Which of 11 crystals with the Heusler structure has a Fermi velocity of 4.537 ×10⁵ m/s, within 0.100 ×10⁵ m/s? To find out, we calculate the Fermi velocity of one candidate after another with PBEsol in GPAW 26.7.0.

The following table lists the volume per atom of each candidate, taken from earlier calculations.

```
candidate  volume per atom (Å³)
MnGa2Si                    15.4
InCo2Ge                    13.3
TiMnCo2                    11.9
MnAlNi2                    11.7
LuYCu2                     19.4
HfBe2Co                    11.4
Mg2CdAu                    18.5
ZrCdAg2                    18.4
Ni2CuW                     11.9
Sc2ZnPt                    17.5
ZnCo2C                      9.4
```

For crystals with the Heusler structure, previous results indicate that the Fermi velocity is mostly higher where the volume per atom is larger. This trend is used to choose candidates.

1. Starting with MnAlNi2, we obtain a Fermi velocity of 4.209 ×10⁵ m/s.
2. That is below the target, so we choose TiMnCo2, whose volume per atom of 11.9 Å³ is larger. It gives 2.808 ×10⁵ m/s.
3. Contrary to the rule of thumb, TiMnCo2 lies further from the target than before. So the volume per atom does not decide alone, and we go on. Since the value is too low, the next candidate is MnGa2Si, with a larger volume per atom of 15.4 Å³. Its result is 3.955 ×10⁵ m/s.
4. Following a straight line through the last two results, the target should lie near a volume per atom of 17.2 Å³. The closest remaining candidate, Sc2ZnPt at 17.5 Å³, gives 4.485 ×10⁵ m/s.

This is the crystal that was looked for, so the search ends here.